The task is to find the pressure at which RbGeI3 (cubic perovskite) has a minimum direct gap of 0.260 eV, allowing a deviation of 0.020 eV. To do so, we perform calculations with LDA (VWN) in FLEUR MaX-R8.1. It should be mentioned that the crystal structures were taken from an earlier relaxation with PBE. It should be kept in mind that runs are possible at 0, 0.5, 1, 1.5 and 2 GPa and at no other settings.

To begin with, we try 0 GPa, and the result is 0.589 eV. Since the first run sat at the edge of the available settings and its value was too high, the remaining settings all lie on one side. Of these, 1 GPa is tried next and gives 0.412 eV. The last two runs define a straight line, which crosses the target at approximately 1.86 GPa. At the nearest available setting, 2 GPa, we obtain 0.252 eV. This is within the tolerance of the target, so the search ends here after three runs.